For Al2GaIn3Te2Se4 (single layer), we search for the strain along a shortest lattice vector under uniaxial stress that gives an electron affinity of 4.05 eV, with a tolerance of 0.01 eV. The calculations use PBE+D4 in CP2K 2026.2. We did not relax the structures with the same method. They had already been relaxed with PBEsol. Calculations are limited to this set: 0, +0.75, +1.5 and +3 %.

Starting at 0 %, we obtain 4.00 eV.

The first run used the setting at one end of the range, and its result was too low. That leaves only the settings on one side, so the next run uses +1.5 %, which gives 4.09 eV.

Fitting a straight line to the last two points gives about +0.83 %. The closest setting we can use is +0.75 %, with a result of 4.05 eV.

This is within the tolerance of the target, so the search stops here.